There are 11 crystals of space group P-31m that contain oxygen to choose from, and the target is a longitudinal speed of sound of 6.706 km/s, within 0.070 km/s. Each candidate gets its own PET-OMat-S calculation in UPET. As a starting point, here is the mean nearest-neighbour distance of each candidate from earlier calculations.

| candidate | mean nearest-neighbour distance (Å) |
|---|---|
| CdBi2O6 | 2.1802 |
| CaCo2O6 | 1.8988 |
| CdAs2O6 | 1.9207 |
| SrNi2O6 | 1.9311 |
| PdAs2O6 | 1.9141 |
| La2MoO6 | 2.0602 |
| PbAs2O6 | 1.9518 |
| SrPd2O6 | 2.0420 |
| CaRh2O6 | 2.0061 |
| CdP2O6 | 1.7889 |
| MnAs2O6 | 1.9086 |

Earlier results for crystals of space group P-31m that contain oxygen show that those with a larger mean nearest-neighbour distance mostly have a lower longitudinal speed of sound, which helps guide the choice. To begin, PdAs2O6 is calculated. Its longitudinal speed of sound is 6.082 km/s. Below the target, then. Next in line is CdP2O6, chosen for its smaller mean nearest-neighbour distance of 1.7889 Å, and it gives 7.281 km/s. Too high, then. Next is CaCo2O6, whose mean nearest-neighbour distance of 1.8988 Å is larger, and it yields 6.178 km/s. After three runs, the search ends without a match. Judging by the results so far and the rule that steered the search, the crystal being sought should have a mean nearest-neighbour distance between 1.7889 Å and 1.8988 Å, yet none of the untried candidates falls in that range. The nearest result came from CaCo2O6, at 6.178 km/s.